The aim is to find which of 13 crystals that contain sulfur has a static permittivity of 8.0, within 0.2. The static permittivity is calculated with r2SCAN+D3(BJ) in the unnamed code, one candidate at a time.

The band gap of each candidate is known from earlier calculations:

```
candidate,structure,band gap (eV)
SnSeS,P-3m1,1.231
CuCSN,P6_3mc,2.097
CuBS2,I-42d,1.926
Zn2AlAgS4,I-42m,2.488
CdS,P6_3mc,1.606
AlCuS2,I-42d,2.267
K2SeS2,Cmc2_1,1.331
MoS2,P6_3/mmc,0.999
PtSnS4,P3m1,1.175
InPSe2S2,C2,2.147
Mg2AlAgS4,I-42m,3.013
Ca2AlAgS4,I-42m,2.472
AgGaS2,I-42d,1.621
```

Among crystals that contain sulfur, a larger band gap has mostly gone with a lower static permittivity in earlier results. The search uses this as a guide.

SnSeS comes first and gives 14.9.

This is too high, so a crystal with a larger band gap is next: Mg2AlAgS4, at 3.013 eV. It gives 6.8.

The value is below the target. A candidate with a smaller band gap, Zn2AlAgS4 at 2.488 eV, gives 8.1.

This lies within tolerance, so this crystal is the one sought.